Finding the pressure that gives ScCl3 (R-3) the wanted shortest interatomic distance

The aim here is to find the pressure at which the shortest interatomic distance of ScCl3 (R-3) reaches 2.296 Å, within 0.010 Å. The calculations use r2SCAN+rVV10 in the unnamed code. Only the settings 0, 1.8, 4.2, 9, 18, 30, 45 and 60 GPa were available for the calculations.

The first run, at 0 GPa, gives 2.486 Å. The value so far is too high. Since pressure usually brings the atoms closer together, the next setting should lie on the side that corrects this, so we try 4.2 GPa, which gives 2.453 Å.

Drawing a straight line through the last two results, we expect the target at about 24.2 GPa. The nearest setting we can use is 30 GPa. It gives 2.342 Å. The straight line through the last two points meets the target at roughly 40.7 GPa. At 45 GPa, the closest available setting, the result is 2.299 Å. Since the result now agrees with the target within the tolerance, no further runs are needed.

To keep track of them, the runs are listed here in the same order in which they were done.

| pressure (GPa) | shortest distance (Å) |
|---|---|
| 0 | 2.486 |
| 4.2 | 2.453 |
| 30 | 2.342 |
| 45 | 2.299 |